Which biaxial strain in the (0001) plane gives NbN (NiAs type) the mean nearest-neighbour distance I want

The question here is which biaxial strain in the (0001) plane gives NbN (NiAs type) a mean nearest-neighbour distance of 2.2229 Å, within 0.0020 Å. I calculated it with r2SCAN in VASP. I have 0, +1, +2 and +3 % to choose from when setting up runs, and nothing in between.

I began with 0 % and got 2.2104 Å. The result so far is too low. Since stretching a crystal usually moves its atoms apart, I moved to +2 %, which gives 2.2286 Å. Drawing a straight line through the last two results puts the target near +1.4 %. So next is +1 %, giving 2.2194 Å. I stopped here without a setting that works. The neighbours +1 % and +2 % give results on either side of 2.2229 Å, and neither falls within the tolerance. +1 % comes closest with 2.2194 Å. Interpolating linearly between them gives about +1.4 %.